At which biaxial strain in the (0001) plane does the band gap of ZnS (P6_3mc) come to 3.700 eV, within 0.010 eV? This is determined here by calculations with GLLB-SC, carried out in GPAW. Before these calculations, all structures were relaxed with PBEsol. Only the settings 0, +0.5, +1 and +1.5 % were available for the runs.

The first run, at 0 %, gives 3.758 eV. The opening run sat at one end of the available settings, and the value it produced was too high. The remaining candidates all lie on one side, so +0.5 % comes next. Its result is 3.705 eV. This meets the target of 3.700 eV within the tolerance, so the search stops after two runs.